# Searching crystals of space group Cm for a target mean nearest-neighbour distance

Target: a mean nearest-neighbour distance of 2.46 Å, within 0.02 Å. Candidates: 11 crystals of space group Cm. I calculate them one by one with GFN1-xTB, in tblite. The table gives the known mean atomic mass of every candidate.

```
candidate      mean atomic mass (u)
Al4GaIn3As2P6                 53.61
Ga6As4PN                      63.58
AlGa3As3P                     61.49
AlGaInP3                      50.74
Si6Ge4SnC                     49.15
W3MoSe5S3                     94.88
Si5GeSnC3                     36.78
Al5GaAs3P3                    43.53
Si9SnC2                       32.96
AlB5As2P4                     29.56
GaB4P5                        26.78
```

For crystals of space group Cm, I know from earlier results that the mean nearest-neighbour distance is mostly larger when the mean atomic mass is higher. I pick candidates accordingly.

I begin with Si5GeSnC3 and get a mean nearest-neighbour distance of 2.03 Å. Below target. The next choice is W3MoSe5S3, with a higher mean atomic mass of 94.88 u, giving 2.47 Å. That is the crystal sought. I needed two runs to find it.